**Data for crystals of space group P-3m1: locating a given mean nearest-neighbour distance**

Among 11 crystals of space group P-3m1, one with a mean nearest-neighbour distance of 2.571 Å is wanted, to within 0.040 Å. The mean nearest-neighbour distance is obtained for each candidate in turn with rev-vdW-DF2, using VASP 6.6.1. The table below gives the known mean atomic mass of each candidate.

| candidate | mean atomic mass (u) |
|---|---|
| ReMoTe4 | 132.09 |
| Mo2Te3S | 101.13 |
| MgTl2C2 | 91.42 |
| ZrWTeSe3 | 106.60 |
| Ti2PtSe2S4 | 64.11 |
| AlBN2 | 16.45 |
| HfMo2Se6 | 93.80 |
| BS | 21.44 |
| ZnCdTe2 | 108.25 |
| Ge2As2Te5 | 103.68 |
| GeBi2Sb2Te7 | 135.61 |

Earlier results for crystals of space group P-3m1 show that those with a higher mean atomic mass mostly have a larger mean nearest-neighbour distance. This trend, which holds for crystals of space group P-3m1, guides the choice of candidates.

1. For MgTl2C2, the first candidate, the mean nearest-neighbour distance comes out at 2.395 Å.
2. The value is too low. A crystal with a higher mean atomic mass is taken next, ZrWTeSe3 (106.60 u), and gives 2.661 Å.
3. Joining the last two results by a straight line gives a mean atomic mass of about 101.46 u for the target. Mo2Te3S, with 101.13 u, is the closest of those remaining and gives 2.632 Å.
4. Too high, so the search moves to a lower mean atomic mass. HfMo2Se6, at 93.80 u, yields 2.594 Å.

This crystal matches the target within the tolerance and is the one sought.